### Screening crystals of space group F222 for a target density

Goal: find a crystal among 10 crystals of space group F222 with a density of 4.86 g/cm³ ± 0.20 g/cm³. Each candidate gets its own SevenNet-l3i5 run in SevenNet.

Each candidate's mean atomic mass is already available. The list:

```
candidate,mean atomic mass (u)
TiNbSi4,42.2
HfTaSi4,78.6
TiAl4Mo,42.0
HfTiSi4,56.4
TiTaSi4,56.9
TiSiGe,49.5
Al4WMo,64.6
TaSiGe,93.9
Ag4SeSO8,47.9
TiVSi4,35.2
```

Guide for the choice: in earlier results for crystals of space group F222, those with a higher mean atomic mass mostly also have a higher density.

I started with TiAl4Mo, which gives a density of 4.46 g/cm³. The result is below the target, so the next candidate should have a higher mean atomic mass. Ag4SeSO8 has 47.9 u and comes out at 5.28 g/cm³. The last two results, joined by a straight line, point to a mean atomic mass of about 44.9 u. Among the candidates left, TiNbSi4 is nearest, with 42.2 u, and gives 4.83 g/cm³. That is the one. Finished after three runs.